The target is a mean nearest-neighbour distance of 1.7799 Å for Si3Ge3N8 (P-6), within 0.0007 Å, and the setting to be found is the biaxial strain in the (11-20) plane. All runs use PET-OMat-S in UPET. Runs are possible at 0, +0.8, +1.6 and +2.4 % and at no other setting.

A first run at 0 % gives 1.7749 Å. With the result too low, the choice of the next setting follows from the fact that stretching a crystal usually moves its atoms apart. Running +1.6 % gives 1.7847 Å. A linear estimate from the last two runs puts the target at about +0.82 %. We run the nearest available setting, +0.8 %, and get 1.7801 Å. This meets the tolerance, and no further runs are needed.